For TlBiS2 (R-3m), the goal is an entropy at 298 K of 42.0 J/(K·mol of atoms) within 0.2 J/(K·mol of atoms), and PBEsol calculations in VASP are used to find the pressure that achieves it. Because the runs could be performed only at 0, 2, 4 and 6 GPa, the search for the wanted value is restricted to these settings.

Starting at 0 GPa, the calculation returns 44.8 J/(K·mol of atoms). With the first run at a limit of the range and its value too high, the search could move in one direction only. It turned next to 2 GPa, and the result was 43.2 J/(K·mol of atoms). A linear estimate from the last two runs points to about 3.5 GPa, so we run at 4 GPa, the closest available setting, and obtain 42.1 J/(K·mol of atoms). The value is therefore acceptable, and the search concludes after three runs in total.